## NbW6 (C2/m): finding the biaxial strain in the (001) plane that gives the wanted mean nearest-neighbour distance

Goal for NbW6 (C2/m): find the biaxial strain in the (001) plane that gives a mean nearest-neighbour distance of 2.705 Å, to within 0.002 Å. Runs are done in VASP 6.6.1 at the PBE level. Calculations are limited to 0, +1, +2 and +3 %.

Starting at +2 %, the calculation gives 2.724 Å.

With the value above target, the next run goes to 0 % to see the trend. It gives 2.748 Å.

A straight line through the last two runs reaches the target at about +3.6 %. The nearest available setting is +3 %, which gives 2.706 Å.

That is within the tolerance of the target, so the search stops here.